Using LDA in SIESTA, we look for the strain along [110] under uniaxial stress at which the density of SrTiO3 (cubic perovskite) equals 5.340 g/cm³ to within 0.004 g/cm³. Keep in mind that calculations are available only at -1, 0, +1 and +2 %, so the answer has to be one of these settings.

We start at +1 % and obtain 5.283 g/cm³. So far the result is too low. Recall that stretching a crystal usually lowers its density. Following that, we try 0 % next and obtain 5.311 g/cm³. The linear estimate through the last two runs is about -1.0 %. At -1 %, the nearest setting available, the result is 5.338 g/cm³. This is within the tolerance, so the search stops here.